At which strain along [100] under uniaxial stress does the transverse strain of AlIn3N4 (Pm) reach -0.227 %, within 0.050 %? We answer this with r2SCAN calculations in VASP. Calculations can be done at -2, -1, +1 and +2 % only, which sets the resolution of the answer.

A first run at -1 % yields 0.263 %. The value so far is too high. Since a crystal that is stretched in one direction usually shrinks across it, the next run moves to +1 %. It gives -0.255 %.

With this, the target is met and the search is complete. The runs suggest that exactly -0.227 % corresponds to about +0.89 %.